Formation energy across crystals that contain tin: searching for a target value

Out of 11 crystals that contain tin, the goal is one with a formation energy of -0.87 eV/atom, within 0.10 eV/atom. Candidates are calculated one after another with MACE-MPA-0 in MACE 0.3.16.

From earlier calculations we already know the volume per atom of each candidate:

```
candidate   structure  volume per atom (Å³)
Sn5Te2SeS2       I4mm                 29.41
MgGa2SnN4          Pm                 13.06
GeSn             Pmma                 29.34
ZrGe5Sn4          R3m                 29.30
Ni3Ag2Sn2        C2/m                 17.68
Ge2Sn3O10        Cmmm                 11.38
Mg2CdSnS4      P4/mmm                 20.76
BaCaSn2O6          Pm                 14.20
CuAg2Sn       Heusler                 17.94
Ag3Au3Sn2       P-6m2                 19.60
Ba2TiSnO6      P4/mmm                 13.83
```

For crystals that contain tin, previous results suggest that the volume per atom and the formation energy tend to rise together. So a candidate with a larger volume per atom is likely to have a higher formation energy as well. Starting with Sn5Te2SeS2, the result is -0.34 eV/atom. Too high. A smaller volume per atom should help, so ZrGe5Sn4 is next, with a volume per atom of 29.30 Å³, and it gives 0.14 eV/atom. That goes against the rule of thumb: ZrGe5Sn4 is further from the target, so the volume per atom alone doesn't decide it. To bring the value down, the next candidate needs a smaller volume per atom. That is Mg2CdSnS4, with 20.76 Å³, which gives -0.86 eV/atom. So this crystal is the one, found after three runs.